# Screening crystals that contain indium by minimum direct gap

Which of 12 crystals that contain indium has a minimum direct gap of 0.49 eV, within 0.05 eV? We calculate the minimum direct gap for one candidate at a time, with PW91 in VASP 6.6.1. We take the structures as relaxed with PBE. The table gives the known mean atomic mass of each candidate.

| candidate | structure | mean atomic mass (u) |
|---|---|---|
| Al2GaInN4 | P-4m2 | 36.82 |
| GaIn3O6 | R3 | 51.02 |
| LiInSe2 | I-42d | 69.93 |
| CsInSO | Pmm2 | 73.95 |
| In2S3 | R-3c | 65.16 |
| Ca2In2O5 | Ima2 | 43.31 |
| Al2GaInSb4 | P-4m2 | 90.69 |
| In2Tl2IBr2Cl | P4mm | 120.07 |
| YAl2InO6 | R32 | 35.37 |
| Cs2InSbBrCl5 | I4mm | 75.96 |
| ZnIn2Se4 | I-4 | 87.27 |
| AlInP2 | R3m | 50.94 |

Among crystals that contain indium, a higher mean atomic mass mostly goes with a smaller minimum direct gap, as earlier results show. This guides our next pick.

First we calculate Ca2In2O5. We get 1.01 eV. This is too high. So we pick a crystal with a higher mean atomic mass: In2S3, with 65.16 u. It gives 0.49 eV. This is within the tolerance of the target, and the search stops after two runs.